**A target mean nearest-neighbour distance among crystals of space group Cc**

Which of 14 crystals of space group Cc has a mean nearest-neighbour distance of 2.57 Å, within 0.04 Å? Calculations with PBEsol in the unnamed code are run for one candidate at a time.

The mean atomic mass is already known for every candidate. The table below lists it.

\begin{tabular}{lr}
\hline
candidate & mean atomic mass (u) \\
\hline
VCuAsO6 & 31.71 \\
Ga3AsP2 & 57.67 \\
Ga2TeSeS & 75.62 \\
BeCd2Se3 & 78.46 \\
ZnCd2Te3 & 112.17 \\
AlGaInN3 & 42.26 \\
ZnHg2Te3 & 141.56 \\
SiSnN2O & 38.16 \\
Ge2SnC3 & 50.00 \\
Ga2S3 & 47.13 \\
VNiBiO6 & 46.07 \\
MgZnTeSe & 74.06 \\
CdPbAsP & 106.38 \\
CuGe2As3 & 72.26 \\
\hline
\end{tabular}

Earlier work on crystals of space group Cc links the mean atomic mass to the mean nearest-neighbour distance. Where the mean atomic mass is higher, the mean nearest-neighbour distance is mostly larger as well. This guides the selection.

The search starts with SiSnN2O, which gives 1.74 Å. The target lies above this value. The next crystal should have a higher mean atomic mass, and ZnCd2Te3, at 112.17 u, is chosen. Its result is 2.69 Å. Fitting a straight line through the last two results points to a mean atomic mass of about 102.82 u. CdPbAsP is the closest candidate left, at 106.38 u, and gives 2.58 Å. It meets the target of 2.57 Å within the tolerance. The search ends after three runs.